The volume per atom of ZrSi2O6 (C222) is to be brought to 17.009 Å³ (tolerance 0.009 Å³) by varying the strain along [010] under uniaxial stress. Each run uses PBEsol in VASP 6.6.1. The calculations can be done at -3, -2, -1 and 0 % and at no other settings.

Starting at 0 %, the result is 17.186 Å³. So far the value is too high. The next run uses -1 %, chosen because stretching a crystal usually gives it more volume. It gives 17.133 Å³. A straight line through the last two runs reaches the target at about -3.3 %. Nearest available setting -3 %: 17.012 Å³. That meets the target 17.009 Å³ within tolerance. Search stopped after three runs.